**SnO (Pmn2_1): finding the right biaxial strain in the (010) plane for a target in-plane stress**

Here's the question. At what biaxial strain in the (010) plane does the in-plane stress of SnO (Pmn2_1) reach 0.68 GPa, within 0.20 GPa? We answer it with rVV10 calculations in the unnamed plane-wave code. Runs are possible at -2.4, -1.2, +1.2 and +2.4 %. That's the full list.

We start at −2.4 %. That gives −1.92 GPa. So far the value is too low. We know that more stretching needs more tensile stress. So the next setting is −1.2 %. It gives −0.89 GPa.

Draw a straight line through the last two runs. It hits the target at about +0.6 %. The nearest setting we can use is +1.2 %. There we get 0.77 GPa. That is within the tolerance. We stop here.